For Cd3TeSeS (P3m1), the task is to find the biaxial strain in the (0001) plane at which the mean nearest-neighbour distance equals 2.648 Å to within 0.002 Å. The runs below are PET-OMat-S calculations done in UPET 0.3.1. You may choose only among -1.5, 0, +1.5 and +3 %, since no other settings can be run.

A first calculation at 0 % yields 2.661 Å. We know that stretching a crystal usually moves its atoms apart. With the current value too high, this points to -1.5 % as the next setting, which gives 2.648 Å. That is close enough to 2.648 Å, and no further runs are needed.